**Locating a target value of surface energy among films with (10-10) faces**

The aim of this search is to identify, among 9 films with (10-10) faces, one whose surface energy equals 1.43 J/m² to within 0.05 J/m². Each candidate was calculated individually with UPET at the PET-OMat-S+D3(BJ) level. The mean nearest-neighbour distance of each candidate, as known from earlier calculations, is listed in the table below.

| candidate | crystal structure | film | mean nearest-neighbour distance (Å) |
|---|---|---|---|
| CdSe(10-10) | wurtzite | 7.5 Å | 2.60 |
| LiMgP(10-10) | P-62m | 5.7 Å | 2.45 |
| Sr3P2(10-10) | P-3m1 | 17.6 Å | 2.98 |
| ZnTe(10-10) | P6_3mc | 3.7 Å | 2.59 |
| GaSb(10-10) | wurtzite | 3.8 Å | 2.64 |
| GaAs(10-10) | wurtzite | 13.8 Å | 2.44 |
| ScAlN2(10-10) | R-3m | 3.5 Å | 1.95 |
| HfSiC2(10-10) | P6_3mc | 5.8 Å | 1.94 |
| BaLiBi(10-10) | P-62m | 14.5 Å | 3.23 |

Previous results for films with (10-10) faces show a general tendency for the surface energy to be lower when the mean nearest-neighbour distance is larger, and candidates were chosen with this in mind. We began with GaSb(10-10), obtaining a surface energy of 0.54 J/m². The value lies below the target. The next candidate, ScAlN2(10-10), has a smaller mean nearest-neighbour distance of 1.95 Å and yields 2.59 J/m². The last two results, connected by a straight line, point to a mean nearest-neighbour distance of around 2.34 Å. Of those remaining, GaAs(10-10) lies nearest at 2.44 Å and yields 0.72 J/m². The search ended without success. Judging from the values already computed and from the rule by which candidates were chosen, a suitable crystal would have its mean nearest-neighbour distance in the range 1.95 Å to 2.44 Å. No remaining candidate meets this condition. Of those calculated, GaAs(10-10) came closest, at 0.72 J/m².